**Finding the shear strain between [001] and [010] that gives NaLiAl2O4 (C2/m) a chosen minimum direct gap**

The goal is the shear strain between [001] and [010] at which NaLiAl2O4 (C2/m) has a minimum direct gap of 5.751 eV, to within 0.005 eV. Each run uses revPBE in Quantum ESPRESSO. The structures were relaxed beforehand with PBEsol. Runs are possible only at 0, +1.2, +2.4 and +3.6 %.

The first run, at 0 %, gives 5.840 eV. The value from the first run is too high. That run used an extreme setting, so every remaining setting lies on one side. We try +2.4 % next and get 5.787 eV. Assuming a straight line through the last two runs, the target falls at about +4.0 %. The nearest setting, +3.6 %, gives 5.749 eV. This meets the target, 5.751 eV, within the tolerance. The search took three runs.